### Biaxial strain in the (001) plane as a control on the density of YSe (rock salt)

Calculations with PBEsol in GPAW are used to determine the biaxial strain in the (001) plane at which YSe (rock salt) has a density of 6.078 g/cm³, to within 0.020 g/cm³. It should be kept in mind that the calculations were restricted to -3, -2, -1 and 0 %.

A first calculation at -2 % gives a value of 6.296 g/cm³. The current value is too high, and the physics offers a clear guide here: stretching a crystal usually lowers its density. Following this, the search turns to -1 %, where the value is 6.181 g/cm³. The last two runs, joined by a straight line, point to roughly -0.1 %. At 0 %, the closest setting available, the value is 6.072 g/cm³. That result is close enough to the target, so no further runs are needed. In total the search took three runs.